We searched among 14 silicon-doped crystals for one with a maximum gap near the Fermi level of 2.8 eV, within 0.1 eV, calculating the maximum gap near the Fermi level with r2SCAN in VASP for one candidate at a time.

Earlier calculations provide the distance to the site's neighbours for each candidate, and these values are collected in the following table.

```json
[
  {"candidate": "GaAlN2", "crystal structure": "P3m1", "defect": "Si-doped, cell of 48 atoms", "mean distance to neighbours (Å)": 1.7989},
  {"candidate": "ZrCoSb", "crystal structure": "half-Heusler", "defect": "Si-doped, cell of 24 atoms", "mean distance to neighbours (Å)": 2.5591},
  {"candidate": "Ga3Sb2As", "crystal structure": "I-4m2", "defect": "Si-doped, cell of 30 atoms", "mean distance to neighbours (Å)": 2.4347},
  {"candidate": "GaAlP2", "crystal structure": "P-4m2", "defect": "Si-doped, cell of 32 atoms", "mean distance to neighbours (Å)": 2.2834},
  {"candidate": "B3AsP2", "crystal structure": "Pmm2", "defect": "Si-doped, cell of 24 atoms", "mean distance to neighbours (Å)": 2.2102},
  {"candidate": "LiAsF6", "crystal structure": "R-3", "defect": "Si-doped, cell of 32 atoms", "mean distance to neighbours (Å)": 1.6865},
  {"candidate": "YScInN3", "crystal structure": "I4mm", "defect": "Si-doped, cell of 30 atoms", "mean distance to neighbours (Å)": 2.6042},
  {"candidate": "Al4GaSb2As3", "crystal structure": "Imm2", "defect": "Si-doped, cell of 30 atoms", "mean distance to neighbours (Å)": 2.4990},
  {"candidate": "Na3AsSe3", "crystal structure": "R3c", "defect": "Si-doped, cell of 28 atoms", "mean distance to neighbours (Å)": 2.2798},
  {"candidate": "Ga3AlN4", "crystal structure": "P-43m", "defect": "Si-doped, cell of 32 atoms", "mean distance to neighbours (Å)": 1.7798},
  {"candidate": "AlBP2", "crystal structure": "P3m1", "defect": "Si-doped, cell of 36 atoms", "mean distance to neighbours (Å)": 2.3421},
  {"candidate": "LiIO3", "crystal structure": "P6_3", "defect": "Si-doped, cell of 30 atoms", "mean distance to neighbours (Å)": 1.5706},
  {"candidate": "Na3P", "crystal structure": "P6_3/mmc", "defect": "Si-doped, cell of 24 atoms", "mean distance to neighbours (Å)": 3.1187},
  {"candidate": "Ga5As3P2", "crystal structure": "I-4m2", "defect": "Si-doped, cell of 30 atoms", "mean distance to neighbours (Å)": 2.3824}
]
```

Earlier results for silicon-doped crystals link a larger distance to the site's neighbours to a smaller maximum gap near the Fermi level in most cases, and this tendency served as a guide in choosing among them.

1. For the first candidate, Si-doped GaAlP2, we obtain a maximum gap near the Fermi level of 1.8 eV.
2. The value falls short of the target, and we therefore selected Si-doped B3AsP2, whose distance to the site's neighbours of 2.2102 Å is smaller. Its calculation gives 1.0 eV.
3. The result for Si-doped B3AsP2 did not follow the expected trend and moved away from the target, a reminder that the distance to the site's neighbours is not all that matters. The search went on from there. As the value lies below the target, the search continued with Si-doped Ga3AlN4, which has a smaller distance to the site's neighbours of 1.7798 Å and gives 2.8 eV.

The crystal thus meets the target of 2.8 eV within the tolerance and is the one the search was aimed at.